Target for this search: a maximum zone-centre phonon frequency without LO shift of 381.2 cm⁻¹ for Al4SbAs2P (I-4), within 0.7 cm⁻¹, set by choosing the biaxial strain in the (001) plane. The runs are done with PBEsol in VASP. For now, the runs are limited to the settings 0, +0.8, +1.6 and +2.4 %.

Starting at +0.8 %, the calculation gives 385.8 cm⁻¹.

Next comes +2.4 %, because the value is too high and one run alone does not tell which way to go. This gives 376.6 cm⁻¹.

A straight line through the last two runs reaches the target at about +1.60 %. The nearest available setting is +1.6 %, which gives 381.2 cm⁻¹.

With this result inside the tolerance, no further runs are needed.